This report covers a search for the pressure that gives AlB3N4 (Amm2) a minimum direct gap of 2.712 eV within 0.005 eV, based on rVV10 calculations in the unnamed plane-wave code. The search is confined to 0, 0.5, 1, 1.5 and 2 GPa, since runs are possible at these settings only.

Run 1 at 0 GPa: 2.723 eV. With 1 GPa, the next run gives 2.676 eV. This follows from the first run, which used the outermost setting and returned a value that was too high, so only one side of the range was left to search.

With the target bracketed by 0 GPa and 1 GPa, the intermediate setting 0.5 GPa is chosen. It gives 2.698 eV. Outcome: no setting found. The results for the neighbouring settings 0 GPa and 0.5 GPa enclose the target, 2.712 eV, but each lies outside the tolerance. Of the two, 0 GPa comes closest with 2.723 eV, and interpolating linearly gives the target at roughly 0.22 GPa.